### The volume per atom of TaCu3S4 (P-43m) as a function of biaxial strain in the (001) plane, with a search for a target value

At which biaxial strain in the (001) plane does the volume per atom of TaCu3S4 (P-43m) reach 20.37 Å³, within 0.06 Å³? I answer this with PBEsol calculations in VASP. My calculations cover -1.6, -0.8, 0, +0.8 and +1.6 % and nothing else.

My first run is at 0 % and yields 20.08 Å³. The last result was too low. Since stretching a crystal usually gives it more volume, the target lies toward +1.6 %, and that run gave 20.64 Å³. The last two runs, joined by a straight line, point to about +0.83 %. I take +0.8 % as the nearest setting and obtain 20.36 Å³. That is close enough to the target of 20.37 Å³, and the search ends here.